Selecting from crystals that contain aluminium by mean nearest-neighbour distance

Among 9 crystals that contain aluminium, we seek one whose mean nearest-neighbour distance is 2.364 Å, to within 0.009 Å. Runs in the unnamed code with r2SCAN+D4 give the mean nearest-neighbour distance candidate by candidate.

For every candidate, the mean atomic mass is known in advance:

```
candidate       structure  mean atomic mass (u)
AlGaS3                R3c                  38.6
MgZnAlCuTe4           I-4                  86.3
AlGa4InSb6             R3                  95.9
AlAgSiTe2Se2           C2                  82.3
Al2In3As5           I-4m2                  77.3
AlGa2Cd3Bi3Te3         Cc                 126.1
Al4TeSe2S            P3m1                  53.2
Al2Ga3SbAs4           R3m                  68.5
Al4BiSbAs2            R3m                  73.6
```

For crystals that contain aluminium, earlier results link a higher mean atomic mass to a larger mean nearest-neighbour distance in most cases. The search uses this to pick candidates.

The first candidate is AlGa2Cd3Bi3Te3, with a mean nearest-neighbour distance of 2.728 Å. That is too high, so the next candidate has a lower mean atomic mass: AlGaS3, at 38.6 u. It gives 2.367 Å. This crystal is the one the search looks for, and the search ends after two runs.